Finding the strain along [001] under uniaxial stress that gives HfTi2MoC4 (P2/m) the wanted density

The question is at which strain along [001] under uniaxial stress the density of HfTi2MoC4 (P2/m) reaches 7.933 g/cm³, within 0.010 g/cm³. I answer it with PET-OMat-S calculations in UPET. For this check, calculations are possible at 0, +1.2, +2.4 and +3.6 % only, and I cannot add intermediate settings.

At 0 % the result is 8.076 g/cm³. The value so far is too high. Since stretching a crystal usually lowers its density, I moved to +1.2 %, which gave 8.022 g/cm³. From the last two runs, a linear estimate points to about +3.2 %, so I chose +3.6 % as the nearest available setting. It gives 7.912 g/cm³. The results at +1.2 % and +3.6 % lie on either side of the target, so the next setting is +2.4 %. It yields 7.968 g/cm³. Conclusion: no available setting gives 7.933 g/cm³ within tolerance. The results for +2.4 % and +3.6 %, which sit next to each other, fall on either side of it. +3.6 % comes closest with 7.912 g/cm³. Interpolating linearly between the two, I expect the target at about +3.2 %.